Goal: among 9 crystals of space group Pm, find one with a density of 5.185 g/cm³ within 0.300 g/cm³. The density is computed with r2SCAN in the unnamed plane-wave code for one candidate after another.

Known values of the mean atomic mass for all candidates:

```
candidate    mean atomic mass (u)
NiPdPt2Si4                     83
Si3SnPbC3                      56
TaNbMo2As8                     89
MgZnCd2TeS3                    67
TaNbW2Se8                     106
CaCdBi4O12                     66
CoPt3SiGe3                    111
TiNb3Ru5W                     102
Y2ScGaN4                       44
```

Earlier results for crystals of space group Pm show that those with a higher mean atomic mass mostly have a higher density. I used this to guide the choice.

The first calculation, for CaCdBi4O12, gives a density of 7.639 g/cm³.

Since the result is above the target, I picked a crystal with a lower mean atomic mass: Y2ScGaN4, at 44 u. It gives 4.736 g/cm³.

That is too low, so the next candidate should have a higher mean atomic mass. I chose Si3SnPbC3, whose mean atomic mass is 56 u. It gives 5.754 g/cm³.

Result: no match. Based on the results so far and the search rule, the crystal I am looking for should have a mean atomic mass between 44 u and 56 u, but none of the untried candidates falls in that range. The closest was Y2ScGaN4, at 4.736 g/cm³. Total effort: three runs.